Here 15 crystals that contain magnesium are screened for a formation energy of −1.191 eV/atom, within 0.040 eV/atom. The formation energy of each candidate is computed separately with HSE06 in the unnamed code.

The table below gives the known mean atomic mass for every candidate.

| candidate | mean atomic mass (u) |
|---|---|
| MgCu2GeTe4 (I-42m) | 91.80 |
| MgCdS2 (P4/mmm) | 50.21 |
| MgZrN2 (P3m1) | 35.89 |
| Mg2GeSnSe6 (R3) | 71.38 |
| MgPb2SeS2 (P-3m1) | 96.97 |
| MgHgS2 (Cm) | 72.25 |
| Mg2ZnSe2S (Cmc2_1) | 50.67 |
| Mg2TaO3 (Immm) | 46.26 |
| Mg2TeS (Cm) | 52.07 |
| Y3MgN (Pm-3m) | 61.01 |
| MgTiN2 (P3m1) | 25.05 |
| Mg2Sc6C (Fm-3m) | 36.71 |
| Mg2CdSe3 (Cc) | 66.32 |
| Mg2Cd3Te3Se2 (Cm) | 92.66 |
| Mg6Se5S (C2/m) | 47.73 |

Within crystals that contain magnesium, earlier results show a trend. Those whose mean atomic mass is higher mostly have a formation energy that is higher. This trend guides which candidate is taken next.

The first candidate is Mg6Se5S. Its formation energy comes out as −1.428 eV/atom.

Since the result is too low, Mg2CdSe3 is chosen next for its higher mean atomic mass of 66.32 u. It yields −1.197 eV/atom.

With this result, the target of −1.191 eV/atom is met within the tolerance. The crystal sought has thus been found.